The target is a minimum direct gap of 2.996 eV for AlGa3O6 (Cm), within 0.030 eV. We calculate with PBE in VASP 6.6.1 to locate the biaxial strain in the (001) plane that gives it. A relaxation with PBEsol precedes these calculations and fixes the structures. Runs are available at -3, -1.5, 0, +1.5 and +3 % and at no other setting.

A first calculation at 0 % gives 2.752 eV. The result is too low. One point does not fix the direction, so we test +3 %, which yields 2.313 eV. A straight line through the two latest points meets the target near -1.7 %. At -1.5 %, the closest available setting, we obtain 2.902 eV. The step helps but not enough. A run further on, at -3 %, returns 2.992 eV. With this the search reaches 2.996 eV within the tolerance and stops.